It is asked which of 10 crystals of space group Pmmm has a minimum direct gap of 0.78 eV, within 0.10 eV. The minimum direct gap is calculated with LDA in GPAW for one candidate at a time. All calculations were performed on structures that had been relaxed with r2SCAN beforehand. The following table gives the mean atomic mass of the candidates, which is available before any calculation is made.

```
candidate,mean atomic mass (u)
GeSn3O8,46
BaSrTiSnO6,49
TiGeO4,31
W3MoO12,52
BaSrHfTiO6,55
Pb8Se5S3,134
SiGeO4,27
GeSnO4,43
Pb4SeS3,125
Y3ScIn2N6,52
```

In earlier results for crystals of space group Pmmm, the minimum direct gap mostly falls as the mean atomic mass rises, a higher mean atomic mass going with a smaller minimum direct gap. This trend guides the selection.

As the first candidate, Y3ScIn2N6 is taken. Its minimum direct gap comes out as 0.33 eV. A crystal with a lower mean atomic mass is needed because the last value is too low. The choice falls on GeSnO4 (mean atomic mass 43 u), which gives 0.78 eV. With this, the crystal that was sought has been found.